### Screening crystals that contain ruthenium for a given basal-plane Drude plasma energy

The task is to find a basal-plane Drude plasma energy of 6.681 eV, within 0.200 eV, among 16 crystals that contain ruthenium. Candidates are calculated one at a time using r2SCAN in VASP.

Known values of the volume per atom, from earlier calculations, are as follows:

| candidate | volume per atom (Å³) |
|---|---|
| Ru3WSi2 (P4/mmm) | 13.129 |
| IrRu (P4/mmm) | 13.916 |
| TaNbRu2 (P4/mmm) | 15.985 |
| Ru2Mo (I4/mmm) | 14.320 |
| TiIrRuW (P4mm) | 15.115 |
| RuRe (WC type) | 14.077 |
| TiNb2Ru3 (P4/mmm) | 15.312 |
| NbGaRhRu (P4mm) | 14.675 |
| RuWN (P4/nmm) | 11.561 |
| TaAl2Ru (I-4m2) | 15.109 |
| IrRuSiGe (P4mm) | 13.517 |
| LaRu2 (P6/mmm) | 22.781 |
| TiTaRu2 (P4/mmm) | 15.086 |
| VIrRuGe (P4mm) | 13.753 |
| TiTa2Ru3 (P4/mmm) | 15.314 |
| NbAl2Ru (I-4m2) | 15.214 |

In earlier results for crystals that contain ruthenium, the volume per atom and the basal-plane Drude plasma energy mostly moved in opposite directions, with a larger volume per atom matching a lower basal-plane Drude plasma energy. This informs which candidate comes next.

Starting with TiTa2Ru3, we obtain 5.319 eV. Since the value is below the target, we turn to IrRuSiGe, with a smaller volume per atom of 13.517 Å³. It returns 6.114 eV. From the last two results, a linear estimate points to a volume per atom of roughly 12.235 Å³. Among those left, RuWN is closest with 11.561 Å³. It returns 6.749 eV. The result is close enough to 6.681 eV, and this crystal completes the search.